The aim was to find the biaxial strain in the (110) plane at which CaLaAlO4 (I4mm) attained a minimum direct gap of 3.367 eV within 0.010 eV. Calculations were performed with PBE in VASP 6.6.1. Only the settings 0, +1, +2 and +3 % were available for the calculations.

A first calculation was performed at 0 % and yielded 3.458 eV.

With the first result too high at an end of the available range, all remaining candidates lay on a single side. +1 % was tried next and gave 3.365 eV.

With this value within the tolerance, the search ended.

Interpolating between the runs gave about +0.98 % as the setting for exactly 3.367 eV.